### Finding the biaxial strain in the (100) plane that gives Ba3ZrTi2Se9 (P4mm) a desired in-plane stress

At which biaxial strain in the (100) plane does the in-plane stress of Ba3ZrTi2Se9 (P4mm) come to -2.148 GPa, within a tolerance of 0.400 GPa? To answer this, a series of PBEsol calculations was run in VASP. Calculations are available only at -2.4, -1.2, +1.2 and +2.4 %, so the answer can be given only in terms of these settings.

Starting at +2.4 %, the first run returns 1.627 GPa.

The present value is too high. Given that more stretching needs more tensile stress, the appropriate step is towards +1.2 %, and the run at that setting returned 0.727 GPa.

A linear estimate based on the last two runs puts the target near -2.6 %. Since the closest setting available is -2.4 %, the run is made there, with a result of -2.905 GPa.

A straight line through the last two runs reaches the target at about -1.6 %. The nearest available setting is -1.2 %, which gives -1.127 GPa.

Since the target of -2.148 GPa falls between the results at -2.4 % and -1.2 %, two adjacent settings, and neither is within the tolerance, the search concludes without a match. The nearer of the two is -2.4 %, which gave -2.905 GPa, and a linear interpolation suggests that the target would be reached near -1.9 %.